The question was what pressure brings the density of ZrNCl (R-3m) to 4.804 g/cm³, give or take 0.020 g/cm³. I searched for the answer with PET-OMat-S+D3(BJ) in UPET 0.3.1. The settings available to me are 0, 1.5, 3, 4.5 and 6 GPa, and nothing in between.

The first calculation was at 0 GPa. It came out at 4.542 g/cm³.

The value so far was too low. Since pressure raises the density, I knew which side to go to, and the next run at 1.5 GPa gave 4.686 g/cm³.

A linear estimate from the two latest runs gives about 2.7 GPa. The nearest available setting is 3 GPa, and there the result was 4.793 g/cm³.

This meets the target of 4.804 g/cm³ within the tolerance, and I ended the search after three runs.